## The biaxial strain in its plane at which Hf2GeSnO6 (single layer) attains a prescribed film height

For Hf2GeSnO6 (single layer), the biaxial strain in its plane is sought at which the film height equals 4.170 Å within a tolerance of 0.006 Å. The calculations use r2SCAN in VASP. At settings other than 0, +0.5, +1 and +1.5 %, no runs could be done.

At 0 %, the first calculation yields 4.247 Å.
Since the search began at an end of the range and the result there is too high, only one side of the range is left to examine. The calculation at +0.5 % gives 4.218 Å.
Drawing a straight line through the two most recent results gives an estimate of about +1.33 %. At the nearest available setting, +1.5 %, the value is 4.156 Å.
The target falls between the values obtained at +0.5 % and at +1.5 %. At +1 %, an intermediate setting, the result is 4.188 Å.
The target of 4.170 Å falls between the results for +1 % and +1.5 %, two adjacent settings, and outside the tolerance of both. The result for +1.5 %, 4.156 Å, is the closer. Connecting the two results by a straight line gives about +1.28 % as the point where the target is reached.